## Effect of strain along [001] under uniaxial stress on the density of TaWCN (Pmm2)

To find the strain along [001] under uniaxial stress that gives TaWCN (Pmm2) a density of 14.903 g/cm³ (within 0.030 g/cm³), we ran a series of PET-OMat-S calculations in UPET 0.3.1. Only the settings -1.5, 0, +1.5 and +3 % can be used here, so any value in between has to be judged from these runs.

We start at 0 %. This gives 14.980 g/cm³.

At this point the result is too high. It is known that stretching a crystal usually lowers its density. Following that, the next run uses +3 %, and the value there is 14.720 g/cm³.

Fitting a straight line to the last two runs gives about +0.9 %. The nearest available setting, +1.5 %, yields 14.848 g/cm³.

No setting meets the tolerance. The target of 14.903 g/cm³ lies between the results for 0 % and +1.5 %, which are neighbours among the available settings, but neither is close enough. The closest is +1.5 %, at 14.848 g/cm³. A straight line between the two results reaches the target at about +0.9 %.

The following table gives each run in turn, in the same order as they were made.

| strain (%) | density (g/cm³) |
|---|---|
| 0 | 14.980 |
| 3 | 14.720 |
| 1.5 | 14.848 |